The volume per atom of PdIr (R-3m) depends on the biaxial strain in the (0001) plane. Target: 14.682 Å³, tolerance 0.050 Å³. Each run is a PBE calculation in SIESTA 5.4.2. Runs are possible at -2.4, -1.2, 0, +1.2 and +2.4 % only.

The first run is at 0 %. It gives 14.782 Å³. It is known that stretching a crystal usually gives it more volume. The value is too high, so -2.4 % is the next setting. It gives 14.327 Å³.

The results at -2.4 % and 0 % bracket the target. We run at -1.2 %. Result: 14.550 Å³. The search ends without a match. -1.2 % and 0 % are neighbours, and their results bracket 14.682 Å³. Both miss the tolerance. The closest is 0 % at 14.782 Å³. Linear interpolation puts the target near -0.5 %.